**Share of Ge replaced by Si needed for Ge5SnN8 (Pm) to reach a target mean nearest-neighbour distance**

Calculations with PBEsol in SIESTA 5.4.2 were run to find the share of Ge replaced by Si that brought the mean nearest-neighbour distance of Ge5SnN8 (Pm) to 1.7628 Å within 0.0030 Å. Runs were possible only at 0, 40, 60, 80 and 100 %.

At 0 %, the initial run yielded 1.8684 Å.

The initial setting was at one end of the range, and the result was too high. All remaining candidates lay on one side of it. The next run used 40 % and gave 1.8030 Å.

A straight-line estimate through the last two results gave roughly 65 %. Rounded to the nearest available setting, 60 %, this yielded 1.7886 Å.

A straight line through the last two runs reached the target at about 96 %. The nearest available setting was 100 %, which gave 1.7626 Å.

The tolerance was met, and the search ended here.